At which biaxial strain in the (001) plane does the Fermi velocity of Ti2SiGe (Pmmm) reach 3.722 ×10⁵ m/s, within 0.010 ×10⁵ m/s? Calculations with PBEsol in VASP are used to find out. Results can be obtained at -1.5, -1, -0.5 and 0 %, but not at intermediate settings.

The search begins at −1 %, which gives 3.644 ×10⁵ m/s. Since the value is too low and one run cannot indicate the direction, −1.5 % is tried next and gives 3.598 ×10⁵ m/s. By a linear estimate from the two most recent runs, the target lies at about −0.15 %. At 0 %, the nearest available setting, the result is 3.824 ×10⁵ m/s. The last two runs, joined by a straight line, meet the target near −0.68 %. Of the available settings, −0.5 % is closest. It gives 3.726 ×10⁵ m/s. The target was 3.722 ×10⁵ m/s. This result is within the tolerance, so no further run is needed.

For reference, the runs are tabulated below in the sequence in which they were carried out.

| strain (%) | mean Fermi velocity (×10⁵ m/s) |
|---|---|
| −1 | 3.644 |
| −1.5 | 3.598 |
| 0 | 3.824 |
| −0.5 | 3.726 |